Calculations with LDA in the unnamed plane-wave code are used to find the share of Sb replaced by P at which the mean nearest-neighbour distance of BSb (zinc blende) equals 1.9415 Å to within 0.0100 Å. Only the settings 0, 25, 50, 75 and 100 % were available for the runs.

The first run, at 50 %, gives 2.0492 Å.

One run does not reveal in which direction a lower value lies, so a second run is made at 25 %. The result is 2.0893 Å.

Going the other way, the next run is at 100 % and gives 1.9445 Å.

With 1.9445 Å at 100 %, the target of 1.9415 Å is met, after three runs in total.

In the table below, the runs described above appear in the order in which they were carried out.

\begin{tabular}{lr}
\hline
share replaced (\%) & mean nearest-neighbour distance (Å) \\
\hline
50 & 2.0492 \\
25 & 2.0893 \\
100 & 1.9445 \\
\hline
\end{tabular}